## Search for the pressure that yields a target mean nearest-neighbour distance in ZnSn3O4 (P4mm)

The pressure required for the mean nearest-neighbour distance of ZnSn3O4 (P4mm) to reach 2.1220 Å, within a tolerance of 0.0010 Å, is located by a series of r2SCAN+rVV10 runs in VASP. Only the settings 0, 1.5, 3, 4.5 and 6 GPa were accessible to the calculations.

The first run, at 0 GPa, gives 2.1326 Å. Because pressure usually brings the atoms closer together and the current value was too high, 1.5 GPa was chosen for the next run, giving 2.1267 Å. The target is estimated at roughly 2.7 GPa by a straight line through the last two points. The calculation is performed at the nearest available setting, 3 GPa, giving 2.1214 Å. The tolerance is therefore satisfied, and the search was completed after three runs.